For ZnGeP2 (P-4m2), the aim is an effective electron mass of 0.190 mₑ within 0.009 mₑ. The share of Ge replaced by Si is varied, and each setting is calculated with r2SCAN in the unnamed code. Only the settings 0, 33.3, 66.7 and 100 % were available for the runs.

We begin at 100 %, which yields 0.376 mₑ. The starting setting was at one end of the range, and the value it produced is too high. This leaves only settings on one side to try. We therefore continue with 66.7 %, which yields 0.216 mₑ. The change was in the right direction but too small, so we go on to 0 % and obtain 0.171 mₑ. A straight line through the last two runs reaches the target at about 28 %. The nearest available setting is 33.3 %, which gives 0.193 mₑ. This is within the tolerance of the target, so the search ends here.